Target ionisation energy search across films that contain antimony

Task: among 15 films that contain antimony, locate one whose ionisation energy lies within 0.04 eV of 5.49 eV. Each candidate gets its own r2SCAN calculation in VASP. The band gaps of the candidates come from earlier calculations and are listed below.

| candidate | crystal structure | film | band gap (eV) |
|---|---|---|---|
| Al2InSbAs2(100) | Imm2 | 4.2 Å | 1.8 |
| Al4SbAsP2(11-20) | R3m | 4.1 Å | 2.3 |
| Ga4BSb2As3(11-20) | R3m | 6.0 Å | 0.2 |
| Al4SbAs3(010) | Cm | 6.2 Å | 0.5 |
| Al4GaSb4As(010) | Cm | 4.3 Å | 1.8 |
| Al2GaInSb4(010) | Cm | 6.6 Å | 0.3 |
| RhSbS(001) | P2_13 | 12.0 Å | 0.4 |
| AlGaSbAs(11-20) | R3m | 6.3 Å | 0.4 |
| Sb2O3(001) | Pccn | 8.1 Å | 2.3 |
| In5Sb3As2(11-20) | R3m | 4.5 Å | 1.5 |
| Al2GaInSb2P2(010) | Cm | 4.1 Å | 1.9 |
| In5Sb2AsP2(010) | Cm | 6.5 Å | 0.7 |
| CuSbS2(100) | Pnma | 15.0 Å | 0.3 |
| LiSbO3(11-20) | R-3 | 5.2 Å | 2.5 |
| Ga3InSb2As2(11-20) | P3m1 | 10.7 Å | 0.9 |

The choice follows a trend from earlier results: in films that contain antimony, the band gap and ionisation energy mostly rise together, so a larger band gap points to a higher ionisation energy.

1. The calculation for LiSbO3(11-20), our first pick, gives 7.27 eV.
2. That is too high, so we move to a crystal with a smaller band gap: Ga4BSb2As3(11-20), at 0.2 eV. It gives 5.08 eV.
3. We need a higher value and turn to In5Sb2AsP2(010), with a larger band gap of 0.7 eV. It returns 5.09 eV.
4. That is too low, so we move to a crystal with a larger band gap: In5Sb3As2(11-20), at 1.5 eV. It gives 5.13 eV.
5. Below target, so a larger band gap is next: Al2GaInSb2P2(010) (1.9 eV) gives 5.52 eV.

The result meets the target of 5.49 eV, so this crystal is the answer.